# Identifying, among crystals of three elements, a crystal with a specified volume per atom

Which of 10 crystals of three elements has a volume per atom of 38.0 Å³, to within 1.0 Å³? To answer this, the volume per atom is calculated with PBE in GPAW for one candidate at a time. For each candidate, the mean atomic mass is already available and is listed below.

```
candidate,structure,mean atomic mass (u)
AuBiTe2,P3m1,165.29
In2SbP,R-3m,95.59
Ta3SbS10,P4mm,70.37
MgZnSe2,Cm,61.91
TiCrC,P3m1,37.29
ScTaO4,Cmmm,48.32
CuSbSe2,Pnma,85.81
Na2PdC2,P-3m1,35.28
Ag3Au3Sn2,R3m,143.99
Ag3SI,Pm-3m,96.51
```

The choice is guided by a trend in earlier results for crystals of three elements: those with a higher mean atomic mass mostly show a larger volume per atom.

The first candidate is CuSbSe2, for which the volume per atom comes out as 24.6 Å³.

Since the value falls short of the target, the next candidate should have a higher mean atomic mass. The choice falls on Ag3Au3Sn2 (143.99 u), which gives 19.8 Å³.

Contrary to the rule of thumb, the calculation for Ag3Au3Sn2 moves the result away from the target, so factors other than the mean atomic mass must play a part. The search continues. Being too low, this value points to a crystal with a higher mean atomic mass. AuBiTe2, with 165.29 u, is calculated next and gives 37.5 Å³.

The result matches the target of 38.0 Å³, so this crystal is the one sought.